## Which pressure gives Fe2Si (P6_3/mmc) the wanted maximum atomic spin moment

The maximum atomic spin moment of Fe2Si (P6_3/mmc) was to be brought to 2.02 μB, within 0.01 μB, by choosing the pressure. Each run used optB88-vdW in VASP. Before these calculations, the structures were relaxed with PBEsol. Runs were possible only at 0, 1.5, 3 and 6 GPa.

The first run, at 0 GPa, gave 2.04 μB.

Since the opening run sat at the edge of the available settings and came out too high, only one direction was left to search. 3 GPa followed and returned 2.00 μB.

The last two results, joined by a straight line, pointed to about 1.5 GPa. The nearest setting was 1.5 GPa, which gave 2.02 μB.

This was close enough to 2.02 μB to end the search. In total it took three runs.